The question addressed here is which of 10 crystals of space group I4/mmm reaches a longitudinal speed of sound of 5.274 km/s, with a tolerance of 0.070 km/s. It is answered by calculating the longitudinal speed of sound with PET-OMat-S in UPET 0.3.1, candidate by candidate. For all candidates, the mean atomic mass is available in advance, as shown below.

| candidate | mean atomic mass (u) |
|---|---|
| MnPd4 | 96.12 |
| TaAl2Ni | 73.40 |
| Fe2Ni | 56.79 |
| Mn4Pt5 | 132.79 |
| Nb8Ru | 93.81 |
| TiZn2 | 59.54 |
| Nb2Cr2C3 | 46.55 |
| MnNi4 | 57.94 |
| Co6W | 76.78 |
| MnPt4 | 167.05 |

Previous results for crystals of space group I4/mmm suggest that the longitudinal speed of sound is mostly lower when the mean atomic mass is higher, and the candidates are chosen accordingly.

1. The initial calculation, for MnNi4, returns 5.192 km/s.
2. Too low. The search turns to Fe2Ni, whose mean atomic mass of 56.79 u is lower, and finds 5.228 km/s.

The result is within the tolerance, and the search ends with this crystal.